At which pressure does the band gap of Na2Pb2I3Cl3 (P-4m2) come to 1.769 eV, within 0.020 eV? Calculations with PBEsol+D3(BJ), run in GPAW, are used to settle this. The structures used here were relaxed beforehand with PBE, a separate method from the one used for the properties. Runs are possible only at the following settings: 0, 0.5, 1 and 2 GPa.

At 0 GPa, the starting point, the result is 1.884 eV. With the starting setting at the edge of what is available and its result above the target, the search can only proceed in one direction. It moves to 0.5 GPa, where the calculation returns 1.812 eV. The linear estimate from the last two runs is about 0.80 GPa. Taking the nearest available setting, 1 GPa, the calculation gives 1.693 eV. The search ends without a setting that satisfies the tolerance. Its best result comes from 0.5 GPa, at 1.812 eV. Since the target of 1.769 eV falls between the values for the adjacent settings 0.5 GPa and 1 GPa, a linear estimate between them puts the matching setting near 0.68 GPa.

The table below lists every run described above, in the order in which it was made.

```json
[
  {"pressure (GPa)": 0, "band gap (eV)": 1.884},
  {"pressure (GPa)": 0.5, "band gap (eV)": 1.812},
  {"pressure (GPa)": 1, "band gap (eV)": 1.693}
]
```